The goal is a mean nearest-neighbour distance of 2.3821 Å for Ga3Fe (P4_2/mnm), within 0.0020 Å. We change the biaxial strain in the (001) plane and calculate the mean nearest-neighbour distance with PBEsol, using GPAW. The available settings are -1.2, 0, +1.2 and +2.4 %. No other values can be used.

Run 1 is at 0 %. We get 2.3570 Å.

The value so far is too low. Since stretching a crystal usually moves its atoms apart, we move to +2.4 %. It gives 2.3816 Å. That meets the target of 2.3821 Å. No more runs are needed.